We determine the thickness of a film with (100) faces at which the minimum direct gap of ZnAlNO (Pca2_1) reaches 1.911 eV to within 0.020 eV, using PBEsol calculations in the unnamed plane-wave code. No settings other than 5.5, 8.2, 11 and 13.7 Å were included in the calculations.

An initial run at 11 Å yields 1.808 eV. The value is too low. Since one run alone does not show which way to proceed, a further run is made at 5.5 Å, which yields 2.136 eV. The results at 5.5 Å and 11 Å bracket the target. A run at 8.2 Å, lying between the two, returns 1.909 eV. The target is reproduced within the tolerance, and the search terminates at this point.